**Determination of the strain along [0001] under uniaxial stress at which SnPbTeSe (R3m) reaches a target density**

The question is at which strain along [0001] under uniaxial stress the density of SnPbTeSe (R3m) equals 7.178 g/cm³, to within 0.004 g/cm³. It is answered by rev-vdW-DF2 calculations carried out in VASP. Runs are available only at the following settings: -3.6, -2.4, -1.2 and 0 %.

First run: setting −1.2 %, result 7.205 g/cm³. The current result is too high. It is known that stretching a crystal usually lowers its density. Accordingly, 0 % is chosen next. Result: 7.178 g/cm³. This meets the target within the tolerance, which concludes the search.